At which pressure does the mean nearest-neighbour distance of ScGe2SbTe5 (P3m1) reach 2.90 Å, within 0.01 Å? rev-vdW-DF2 calculations in Quantum ESPRESSO are used to find out. Runs are available only at 0, 2, 4 and 6 GPa.

At 0 GPa, the starting point, the result is 2.93 Å.

The last result is too high. Given that pressure usually brings the atoms closer together, the search continues with 2 GPa. The result there is 2.90 Å. The value falls inside the tolerance, and the search ends here.